Goal: find the biaxial strain in the (100) plane at which the in-plane stress of Mg2SiSnAs4 (I-4) equals −1.314 GPa to within 0.200 GPa. Method: LDA calculations in GPAW 26.7.0. For this question, the set of allowed settings is fixed: -2, -1, +1 and +2 %.

We start at −1 %. The result is −0.785 GPa.

The next run uses −2 % and gives −1.621 GPa. This choice follows from two facts: the value so far is too high, and more stretching needs more tensile stress.

Settings −2 % and −1 % bracket the target of −1.314 GPa, yet both results lie outside the tolerance, and no setting exists between them. The best available result is therefore −1.621 GPa, obtained with −2 %. Drawing a straight line between the two results gives about −1.6 % as the point where the target would be reached.